### Share of Se replaced by Te and the mean nearest-neighbour distance of ZnIn2Se4 (I-42m): locating a target value

Find the share of Se replaced by Te for which the mean nearest-neighbour distance of ZnIn2Se4 (I-42m) equals 2.695 Å, within 0.010 Å. The calculations use PBEsol and run in VASP. The allowed settings are 0, 25, 50, 75 and 100 %. We cannot run a calculation at any other setting.

The first setting is 75 %. The value there is 2.592 Å.
This is too low. One run does not show which way to go. So a second run is made at 100 %. It gives 2.698 Å.
This meets the target of 2.695 Å within the tolerance. The search took two runs.